Calculations with r2SCAN in the unnamed plane-wave code are used to find a suitable strain along [111] under uniaxial stress for KTaO3 (cubic perovskite). The target is a birefringence of -0.015. The tolerance is 0.002. Runs are possible only at the following settings: -4.5, -3, -1.5 and 0 %.

The first run is at 0 %. It gives 0.000. The first run used the setting at one end of the range, and its value is too high. Only settings on one side of it remain. The next run uses −3 %. It gives -0.032. The last two results define a straight line. This line meets the target at about −1.4 %. The next run uses the nearest setting, −1.5 %, and gives -0.016. The target of -0.015 is reached within the tolerance. The search stops after three runs.